### Tuning of the minimum direct gap of BeSiN2 (I-42d) by strain along [001] under uniaxial stress

For BeSiN2 (I-42d), the strain along [001] under uniaxial stress giving a minimum direct gap of 3.62 eV within 0.01 eV is located with PBE calculations in GPAW. Prior to these calculations, the structures had been relaxed with PBEsol. Runs are restricted to -1.6, -0.8, 0, +0.8 and +1.6 %, and no other settings can be used.

Starting at 0 %, the result is 3.56 eV. Too low. A second run at −0.8 % is needed to establish the direction and gives 3.46 eV. A linear estimate from the last two runs puts the target near +0.48 %. At +0.8 %, the closest setting available, 3.62 eV is obtained. This result lies within the tolerance of the target value, so no further runs were made.